# Search over biaxial strain in the (001) plane for the target phonon-limited resistivity at 300 K of LaS (rock salt)

At which biaxial strain in the (001) plane does the phonon-limited resistivity at 300 K of LaS (rock salt) come to 18.7 μΩ cm, within 0.2 μΩ cm? Calculations with r2SCAN in the unnamed plane-wave code answer this. Calculations can be carried out for 0, +1, +2 and +3 % only, and at no other setting.

Run 1 at 0 %: 18.2 μΩ cm. The extreme setting used first gave a value below the target, so the search continues on one side only, with +1 %. The result is 18.8 μΩ cm. The target of 18.7 μΩ cm is met within tolerance, and the search stops here.